# Which of the films with (10-10) faces has the wanted surface energy?

Out of 12 films with (10-10) faces, which one has a surface energy of 2.2 J/m² (within 0.1 J/m²)? To find out, we calculated the surface energy for the candidates one after the other, using PBEsol in GPAW. For each candidate, the mean nearest-neighbour distance is known from previous calculations:

| candidate | crystal structure | film | mean nearest-neighbour distance (Å) |
|---|---|---|---|
| PdTe(10-10) | NiAs type | 7.2 Å | 2.706 |
| CrTe(10-10) | NiAs type | 10.5 Å | 2.748 |
| NbC(10-10) | NiAs type | 5.4 Å | 2.134 |
| AlF3(10-10) | R-3c | 7.1 Å | 1.726 |
| MgTe(10-10) | wurtzite | 4.0 Å | 2.720 |
| In3Ni2(10-10) | P-3m1 | 3.8 Å | 2.479 |
| NiTe(10-10) | NiAs type | 3.4 Å | 2.550 |
| CaGe2(10-10) | P6_3mc | 13.8 Å | 2.653 |
| TaC(10-10) | P6_3mc | 5.9 Å | 2.021 |
| CsTaTe3(10-10) | P6_3/mmc | 20.7 Å | 2.988 |
| ZnS(10-10) | wurtzite | 13.1 Å | 2.278 |
| Cu(10-10) | hcp | 13.1 Å | 2.493 |

Among films with (10-10) faces, earlier results show that a lower surface energy is mostly found where the mean nearest-neighbour distance is larger. This guided our choice. First we calculated CsTaTe3(10-10): 0.1 J/m². This is too low, so next we tried a crystal with a smaller mean nearest-neighbour distance: TaC(10-10), whose mean nearest-neighbour distance is 2.021 Å. It gives 2.2 J/m². This matches 2.2 J/m² within the tolerance, so the search is over.